### Finding the number of layers that gives SnSeS (P3m1) a target band gap

At which number of layers does the band gap of SnSeS (P3m1) come to 1.305 eV, within 0.040 eV? Calculations with r2SCAN+D3(BJ) in GPAW 26.7.0 answer the question. The data set contains runs at 1, 2, 3 and 5 layers only.

At 5 layers, the first calculation yields 0.478 eV.

The search opens at the extreme setting, and the result falls short of the target. Settings on one side are all that is left, and the next run, at 3 layers, yields 0.923 eV.

That step points the right way but falls short, so we go further, to 2 layers, which yields 1.141 eV.

The last step goes the right way but not far enough, so the next run moves on to 1 layer. It gives 1.323 eV.

The search stops at 1 layer, where the value of 1.323 eV meets the target of 1.305 eV.